In this exercise I search 10 crystals that contain molybdenum for a volume per atom of 16.57 Å³, within 0.30 Å³, calculating one candidate at a time with LDA in SIESTA. For each candidate I already have the mean atomic mass, shown in the table below.

| candidate | mean atomic mass (u) |
|---|---|
| MoSiGe (I4mm) | 65.6 |
| Mo2TeSeS2 (P3m1) | 77.1 |
| WMoS4 (P2/m) | 68.0 |
| WMoP2Br2 (P-6m2) | 83.6 |
| Al2CoMo (P4/mmm) | 52.2 |
| VMoS4 (Pmmn) | 45.9 |
| NbMoN2 (P-3m1) | 54.2 |
| TaNbMo2As8 (P1) | 88.8 |
| Mo4Te4SeS3 (Pm) | 89.1 |
| WMoSe3S (P3m1) | 91.5 |

Among crystals that contain molybdenum, earlier results show that a higher mean atomic mass mostly comes with a larger volume per atom. So I use the mean atomic mass to decide which candidate to try. I begin the search with TaNbMo2As8 and obtain 17.06 Å³. I need a lower value, so I go to a crystal with a lower mean atomic mass. For Mo2TeSeS2, with 77.1 u, I get 19.35 Å³. With Mo2TeSeS2 I am further from the target than before, against the rule of thumb. Mean atomic mass is not all that matters here, and I keep searching. Since the value is too high, I move to MoSiGe, whose mean atomic mass is lower at 65.6 u. The result is 13.95 Å³. By a straight line through the two latest results, the target should lie at a mean atomic mass near 71.2 u. The remaining crystal closest to this is WMoS4 (68.0 u). Its result is 16.60 Å³. I have found my crystal. WMoS4 comes to 16.60 Å³, after four runs in total.